To find the pressure that brings the change in volume per atom of Ta2W2MoN5 (C2) to -0.972 % (tolerance 0.070 %), we ran a series of PBEsol calculations in VASP. Only the settings 2, 4, 6 and 8 GPa are accessible in the present set of runs.

At 8 GPa, the initial calculation yields -1.988 %.

6 GPa was tried next, because the first run, made at the end of the range of settings, gave a value that was too low and left candidates on one side only. It gave -1.509 %.

The linear estimate from the last two runs is about 3.8 GPa. Choosing the nearest setting, 4 GPa, gives -1.017 %.

The result agrees with the target of -0.972 % within the tolerance, so the search stopped here.